We want to find the pressure at which SrAl2PbO6 (P4/mmm) has a mean nearest-neighbour distance of 2.0245 Å, to within 0.0010 Å. The calculations use PBEsol in VASP. Keep in mind that the runs are limited to 0, 1.5, 3 and 6 GPa.

We start at 1.5 GPa and get 2.0300 Å. The current value is too high. From physics, pressure usually brings the atoms closer together, so the search moves on to 6 GPa. The result is 2.0126 Å. Going by a straight line through the two latest runs, the target sits at about 2.9 GPa. We run at 3 GPa and obtain 2.0240 Å. That meets the target, so we stop after three runs.